With mBJ in VASP, 10 crystals of space group Amm2 that contain nitrogen are calculated one at a time until a band gap within 0.06 eV of 2.59 eV is found. The crystal structures had been relaxed beforehand with r2SCAN.

The mean atomic mass of each candidate is already known and is listed below.

```
candidate    mean atomic mass (u)
Sc6Al3InN10                 30.28
Sc2Al3GaN6                  27.05
YSc2Al3N6                   28.65
Sc3Al2GaN6                  28.55
Sc6AlGa3N10                 32.30
SnH5CI3N2                   45.37
Sc6AlIn3N10                 39.06
YScAlN3                     33.81
Sc2Al3InN6                  30.81
Sc3Al2InN6                  32.31
```

Among crystals of space group Amm2 that contain nitrogen, earlier calculations indicate that a higher mean atomic mass usually goes with a smaller band gap, and the search is guided accordingly. SnH5CI3N2 is calculated first, giving a band gap of 1.18 eV. This is too low, so a crystal with a lower mean atomic mass is taken next: YScAlN3, with 33.81 u. It gives 1.30 eV. Too low. Moving to a lower mean atomic mass, the search takes Sc2Al3GaN6, whose mean atomic mass is 27.05 u, and obtains 2.67 eV. The last two results, taken on a straight line, point to a mean atomic mass of about 27.44 u. The next candidate is therefore Sc3Al2GaN6 (28.55 u), giving 2.61 eV. This crystal meets the target of 2.59 eV, which concludes the search after four runs.